The aim is a density of 14.71 g/cm³ (tolerance 0.01 g/cm³) for PtPb (NiAs type), to be reached by varying the biaxial strain in the (10-10) plane. Calculations use PET-MAD-S 1.6 in UPET. Runs can be carried out only at -1, -0.5, 0, +0.5 and +1 %, with no intermediate settings.

We start at 0 % and obtain 14.84 g/cm³.

+1 % is chosen next because the value is too high and stretching a crystal usually lowers its density. This run gives 14.72 g/cm³. The search is complete after two runs, since this value matches the target within the tolerance.